### A crystal with the target formation energy among crystals that contain manganese

To find which of 12 crystals that contain manganese has a formation energy of −1.65 eV/atom within 0.09 eV/atom, I calculated the candidates one by one with PW91 in SIESTA. I used the already known mean atomic masses of the candidates, collected in the following table.

| candidate | structure | mean atomic mass (u) |
|---|---|---|
| Mn2PI | P-6m2 | 66.9 |
| MnCoCu5Pd | Pmm2 | 67.3 |
| MnCoCu2O4 | I-4m2 | 38.1 |
| LiMnPO4 | I-4 | 22.4 |
| MnFeRh2 | P4/mmm | 79.2 |
| La2MnGa6 | Fm-3m | 83.5 |
| MnFe3 | Pmm2 | 55.6 |
| Mn3Si | Cu3Au type | 48.2 |
| Li2MnCoO4 | I-4m2 | 24.0 |
| MnInO3 | P6_3/mmc | 43.6 |
| LiMnPO4 | R-3 | 22.4 |
| LiMnPO4 | Pnma | 22.4 |

Earlier results for crystals that contain manganese show that those with a higher mean atomic mass mostly have a higher formation energy. I used this to guide the choice of the next candidate.

The first candidate is MnCoCu2O4, whose formation energy comes out as −0.86 eV/atom. Since the result exceeds the target, the next candidate has a lower mean atomic mass. I took LiMnPO4 (R-3) (22.4 u) and obtained −2.13 eV/atom. A straight line through the last two results puts the target at a mean atomic mass of about 28.3 u. Of the remaining candidates, Li2MnCoO4 comes nearest (24.0 u), and it gives −1.73 eV/atom. With this result, the crystal meets the target value −1.65 eV/atom, and no further candidates were needed.